## Band gap among crystals that contain phosphorus

Target: a band gap of 1.57 eV, within 0.08 eV. Candidates: 15 crystals that contain phosphorus. Method: SCAN in VASP, one calculation at a time. The geometries come from an earlier relaxation with PBEsol. The mean atomic mass of each candidate is already known:

| candidate | structure | mean atomic mass (u) |
|---|---|---|
| Al2AsP | Pmn2_1 | 40 |
| Zn3AsP | P-6m2 | 60 |
| Hf3Ru3BiAsP | P-6 | 128 |
| Al2AsP | Cc | 40 |
| GaPO4 | I-4 | 27 |
| Al5In2Sb5P2 | Cm | 74 |
| Ga3BP4 | P-43m | 43 |
| AlGa5As3PN2 | Pm | 55 |
| Rb2Ti2Cu2PN3 | Fmm2 | 47 |
| GaBSbP | Pmm2 | 58 |
| Al2Ga4As3P3 | Pm | 54 |
| BaMg2P2 | P-3m1 | 50 |
| AlGaSbP | Pmm2 | 62 |
| AlGa3P2N2 | Cm | 41 |
| InCuSn2P4 | I-4 | 67 |

Among crystals that contain phosphorus, earlier results link the two properties. When the mean atomic mass is higher, the band gap is mostly smaller. The choice follows this. The first candidate is Al5In2Sb5P2. Its band gap comes out at 0.58 eV. The result is below the target. So the next pick is GaBSbP, with a lower mean atomic mass of 58 u. It gives 0.00 eV. GaBSbP breaks the rule of thumb. Its result lies further from the target. Other factors besides the mean atomic mass matter. The search continues. Since the result is too low, the next candidate has a lower mean atomic mass. This is GaPO4, with 27 u. Its result: 5.37 eV. Draw a straight line through the last two results. The target falls at a mean atomic mass of roughly 49 u. Next: BaMg2P2, with 50 u. It gives 1.52 eV. That is close enough to 1.57 eV. This crystal is the answer.